We look for the biaxial strain in the (001) plane at which MgO (rock salt) has a volume per atom of 9.415 Å³, within 0.020 Å³, using PBE calculations in the unnamed code. Calculations are available only at the following settings: -1.6, -0.8, 0, +0.8 and +1.6 %.

We start at 0 % and obtain 9.621 Å³.

So far the result is too high. It is known that stretching a crystal usually gives it more volume. The search therefore continues with −1.6 % and obtains 9.421 Å³.

With this value inside the tolerance, no further runs are needed.